The bulk modulus of 11 crystals of space group Cmcm is computed candidate by candidate at the PBEsol level in the unnamed code until a value of 152.5 GPa within 6.0 GPa is obtained.

Below, the candidates are given with the volume per atom known from earlier calculations.

| candidate | volume per atom (Å³) |
|---|---|
| TiV2C | 11.20 |
| Hf3AlC | 16.97 |
| CaTeO4 | 15.15 |
| NaY2CuS4 | 20.90 |
| SrBiIO2 | 22.48 |
| Zr3Te2Se | 21.93 |
| TiAl2O5 | 10.16 |
| MgVO3 | 13.86 |
| ScZnAu | 17.56 |
| K2CrO4 | 17.65 |
| MgZr2O5 | 13.37 |

Among crystals of space group Cmcm, a lower bulk modulus has mostly been found together with a larger volume per atom in earlier work. The selection is guided accordingly.

1. For CaTeO4, chosen as the starting candidate, the bulk modulus is found to be 49.0 GPa.
2. As the result is too low, TiAl2O5 is calculated next, its volume per atom of 10.16 Å³ being smaller. It yields 193.9 GPa.
3. A straight line through the last two results places the target at a volume per atom of about 11.59 Å³. Of the remaining candidates, TiV2C (11.20 Å³) lies closest and gives 230.2 GPa.
4. For TiV2C, the deviation from the target increases rather than decreases, which shows that the volume per atom is not all that matters. The search proceeds. As the result is too high, MgVO3 is calculated next, its volume per atom of 13.86 Å³ being larger. It yields 115.6 GPa.
5. The target is estimated at a volume per atom of about 13.00 Å³ by a straight line through the last two points, and MgZr2O5, with 13.37 Å³, is the closest remaining choice. It gives 150.7 GPa.

This crystal is therefore the one sought, and the search was ended after five runs.